## Required strain along [100] under uniaxial stress for a target transverse strain in HfTi2VO8 (Cmmm)

We need the strain along [100] under uniaxial stress that brings the transverse strain of HfTi2VO8 (Cmmm) to -0.12 %, within 0.03 %. Runs are made with SevenNet-0 in SevenNet. Runs are possible at -1.6, -0.8, +0.8 and +1.6 % only.

The first run is at +1.6 %. It gives -0.26 %. Current result: too low. From physics, a crystal that is stretched in one direction usually shrinks across it. So the search moves to +0.8 %. Result: -0.13 %. The run at +0.8 % gives -0.13 %. This is within tolerance. Done in two runs.